At which share of Te replaced by S does the lattice parameter b of MgCd3Te2Se2 (Pm) reach 4.2434 Å, within 0.0100 Å? Calculations with MACE-MPA-0+D3(BJ) in MACE are used to answer this question. Within this study, a crystal can be computed at 0, 25, 50, 75 and 100 % only.

At 0 %, the starting point, the calculation returns 4.4720 Å. Since the first run already used an extreme setting and its result came out too high, there was no choice about the direction of the next step. That step was 50 %, with a result of 4.3348 Å. A straight line through the previous two results meets the target at approximately 83 %. Running at the nearest available setting, 75 %, gives 4.2492 Å. This meets the target within the tolerance, and three runs were needed in all.